For InAgS2 (Ama2) we are looking for the share of Ag replaced by Cu that gives a lattice parameter a of 7.762 Å, with a tolerance of 0.030 Å. The calculations use SevenNet-0+D3(BJ) in SevenNet. The list of possible settings is short: 0, 25, 50, 75 and 100 %. Nothing outside that list can be run.

The first run is at 25 %, and it gives 8.101 Å. The value is above the target, and one point doesn't show us the direction. A second run at 50 % gives 7.930 Å. The linear estimate from the last two runs is about 75 %. We take 75 %, the nearest setting we have, which gives 7.901 Å. Closer, but not there yet. Going further, to 100 %, gives 7.779 Å. That is within the tolerance, and the search stops after four runs.